**Matching a wanted minimum direct gap within a set of crystals of four elements**

Among 10 crystals of four elements, one with a minimum direct gap of 0.65 eV, within 0.05 eV, is sought. Calculations with PBEsol in the unnamed code are run one candidate at a time. For each candidate, earlier calculations provide the volume per atom. These values are given in the table.

| candidate | volume per atom (Å³) |
|---|---|
| Ba3Hf2PbO9 (P4/mmm) | 14.757 |
| GaBiTeO6 (P312) | 12.869 |
| Al2Ga4As3P3 (Pm) | 21.432 |
| HfTiPb2O6 (Amm2) | 13.318 |
| Rb2CuAuO2 (C2/m) | 25.149 |
| BaSc2ZrO6 (P4/mmm) | 12.681 |
| LuScAs2O8 (I-4m2) | 12.039 |
| MgBe4Se4S (Imm2) | 17.906 |
| CaAlNO (Pmc2_1) | 13.234 |
| Y2I2NCl (P-4m2) | 25.244 |

For crystals of four elements, earlier results link the volume per atom and the minimum direct gap. A larger volume per atom mostly means a smaller minimum direct gap. The choice of candidates follows this rule. The first candidate is MgBe4Se4S. Its minimum direct gap comes out at 2.39 eV. Since the value is too high, we move to a larger volume per atom. The candidate is Y2I2NCl (25.244 Å³), which gives 0.65 eV. This crystal meets the target. The search took two runs.